# Candidates for a target minimum direct gap among crystals of three elements

The search covers 11 crystals of three elements. Target: a minimum direct gap of 0.96 eV, tolerance 0.20 eV. Each candidate is calculated separately with HSE06 in the unnamed plane-wave code. The crystal structures were relaxed beforehand with a different method, r2SCAN. For guidance, the already known mean atomic mass of the candidates is tabulated below.

```json
[
  {"candidate": "AlBN2", "structure": "R3m", "mean atomic mass (u)": 16.5},
  {"candidate": "Lu2GeTe", "structure": "I-42d", "mean atomic mass (u)": 137.5},
  {"candidate": "SrZnO2", "structure": "Cmcm", "mean atomic mass (u)": 46.2},
  {"candidate": "V2MoO8", "structure": "Cmm2", "mean atomic mass (u)": 29.6},
  {"candidate": "AlBiO3", "structure": "I4/mcm", "mean atomic mass (u)": 56.8},
  {"candidate": "Cd3HgS4", "structure": "P3m1", "mean atomic mass (u)": 83.3},
  {"candidate": "IrSnSe", "structure": "P2_1/c", "mean atomic mass (u)": 130.0},
  {"candidate": "ZnGeN2", "structure": "Pna2_1", "mean atomic mass (u)": 41.5},
  {"candidate": "GaB2As3", "structure": "P3m1", "mean atomic mass (u)": 52.7},
  {"candidate": "LaGaO3", "structure": "R-3c", "mean atomic mass (u)": 51.3},
  {"candidate": "Sc2GeTe", "structure": "I-42d", "mean atomic mass (u)": 72.5}
]
```

Among crystals of three elements, mean atomic mass and minimum direct gap mostly move in opposite directions in earlier results: a higher mean atomic mass goes with a smaller minimum direct gap. The search uses this. The first candidate is SrZnO2, with a minimum direct gap of 3.77 eV. Since the value exceeds the target, IrSnSe is chosen next for its higher mean atomic mass of 130.0 u. Result: 1.37 eV. The result is above the target, so the next candidate has a higher mean atomic mass: Lu2GeTe, at 137.5 u. It gives 0.92 eV. The target of 0.96 eV is met by this crystal, and the search stops here.